### Search among crystals that contain sodium by volume per atom

Among 11 crystals that contain sodium, a crystal with a volume per atom of 13.727 Å³ within 0.500 Å³ is sought. The volume per atom is calculated for one candidate at a time, with rev-vdW-DF2 in CP2K 2026.2. For every candidate, the mean atomic mass is available in advance, as listed here.

```
candidate    structure  mean atomic mass (u)
CsNaPdI2Br4      I-4m2                    93
Na2HF           P4/mmm                    16
Na3SbS4          I-43m                    40
Na3LiCl4         Pm-3m                    27
NaF          rock salt                    21
NaAuH2S2            Pm                    48
Na4HgP2           R-3m                    51
NaNbO3          P4/mbm                    33
NaInCl4           R-3m                    47
NaLiSc2S4       P4/mmm                    31
NaBiF6           Fm-3m                    43
```

The choice is guided by earlier results for crystals that contain sodium, in which a higher mean atomic mass mostly came with a larger volume per atom. The first candidate is NaInCl4, with a calculated volume per atom of 24.403 Å³. A lower mean atomic mass is sought because the last value is too high. The candidate NaF (21 u) is taken and gives 12.544 Å³. A straight-line estimate through the last two results gives a mean atomic mass of about 24 u. The nearest remaining candidate, Na3LiCl4 at 27 u, yields 21.374 Å³. The search is closed without a match. A mean atomic mass between 21 u and 27 u is called for by the results and the search rule, but none of the untried candidates lies in that interval. The nearest value was found for NaF (12.544 Å³).